**Surface energy across films with (11-20) faces: searching for a target value**

The question is which of 9 films with (11-20) faces has a surface energy of 3.30 J/m², within 0.05 J/m². The surface energy is calculated with PBEsol in VASP 6.6.1, one candidate at a time. Here are the mean nearest-neighbour distances of the candidates, taken from calculations done before:

| candidate | crystal structure | film | mean nearest-neighbour distance (Å) |
|---|---|---|---|
| In3SbAsP(11-20) | P3m1 | 4.4 Å | 2.5816 |
| Y2O3(11-20) | P-3m1 | 5.5 Å | 2.1719 |
| Ga2AsP(11-20) | R3m | 9.8 Å | 2.3628 |
| Al2SbP(11-20) | R3m | 6.2 Å | 2.4255 |
| AlGa2InSb4(11-20) | P3m1 | 4.4 Å | 2.6321 |
| In2TeC(11-20) | R3m | 3.9 Å | 2.2877 |
| MgCdSeS(11-20) | P3m1 | 6.3 Å | 2.4542 |
| CdSnTe2(11-20) | R-3m | 4.4 Å | 2.8191 |
| NbC(11-20) | P6_3/mmc | 6.2 Å | 2.1193 |

Among films with (11-20) faces, a larger mean nearest-neighbour distance has mostly gone together with a lower surface energy in earlier results, and we can use that to pick candidates. I started with CdSnTe2(11-20), which gives 0.21 J/m². We are below the target, so I chose NbC(11-20), which has a smaller mean nearest-neighbour distance (2.1193 Å). The calculation gives 3.29 J/m². So this crystal is the one, found after two runs.